Finding the biaxial strain in the (0001) plane that gives Hf2Ti2AlN3 (P6_3/mmc) a set density

UPET 0.3.1 calculations with PET-MAD-S 1.6 guide the search. The target is a density of 8.445 g/cm³ for Hf2Ti2AlN3 (P6_3/mmc), within 0.020 g/cm³. We vary the biaxial strain in the (0001) plane. Only a fixed set of settings is available: -2, -1, 0, +1 and +2 %.

At 0 % the calculation gives 8.661 g/cm³.

Physics points the way here: stretching a crystal usually lowers its density. With the value too high, we pick +2 %. The result is 8.446 g/cm³.

We are within the tolerance now, and the search stops after two runs.